Target lattice parameter c of Sr2TiSnO6 (I4/m): determination of the required pressure

For Sr2TiSnO6 (I4/m), the pressure giving a lattice parameter c of 8.067 Å within 0.005 Å is located with SevenNet-0 calculations in SevenNet 0.13.0. Calculations can be carried out only at 0, 2, 4, 6 and 8 GPa.

The calculation at 0 GPa yields 8.121 Å. It is known that pressure usually shortens the lattice parameters. With the current value too high, 2 GPa was therefore chosen next, and 8.094 Å was obtained. A linear estimate from the last two runs puts the target near 4.0 GPa. At 4 GPa, the closest setting available, 8.069 Å is obtained. This result lies within the tolerance of the target value, so no further runs were made.

For reference, the runs are tabulated below in the order of execution.

| pressure (GPa) | c (Å) |
|---|---|
| 0 | 8.121 |
| 2 | 8.094 |
| 4 | 8.069 |